# Selecting from elemental crystals by basal-plane product of resistivity and mean free path

Task: among 10 elemental crystals, find one whose basal-plane product of resistivity and mean free path is 13.90 ×10⁻¹⁶ Ω m², within 0.40 ×10⁻¹⁶ Ω m². Candidates are computed one after another. We use PBEsol in VASP. The volume per atom of every candidate is known from earlier calculations. It is shown below.

| candidate | volume per atom (Å³) |
|---|---|
| Si (I4_1/amd) | 15.028 |
| Pd (hcp) | 14.601 |
| Ir (hcp) | 14.146 |
| Li (bcc) | 20.085 |
| Ba (I4/mmm) | 58.007 |
| Ag (R-3m) | 16.642 |
| Sn (hcp) | 26.262 |
| Nb (bcc) | 17.481 |
| Pd (P6_3/mmc) | 14.563 |
| Sc (R-3m) | 23.580 |

Earlier results for elemental crystals show a pattern. Those with a larger volume per atom mostly have a larger basal-plane product of resistivity and mean free path. This guides the choice.

The search begins with Pd (hcp). It gives 3.90 ×10⁻¹⁶ Ω m².

This is too low. So a crystal with a larger volume per atom comes next. That is Sn, with a volume per atom of 26.262 Å³. It gives 6.91 ×10⁻¹⁶ Ω m².

The last two results define a straight line. It reaches the target at a volume per atom of roughly 53.342 Å³. The nearest candidate left is Ba, at 58.007 Å³, which gives 22.64 ×10⁻¹⁶ Ω m².

The search is complete, with no crystal found. The bounds on the volume per atom are 26.262 Å³ and 58.007 Å³. They come from the results so far together with the guiding rule. Every untried candidate lies outside them. The closest result belongs to Sn, at 6.91 ×10⁻¹⁶ Ω m².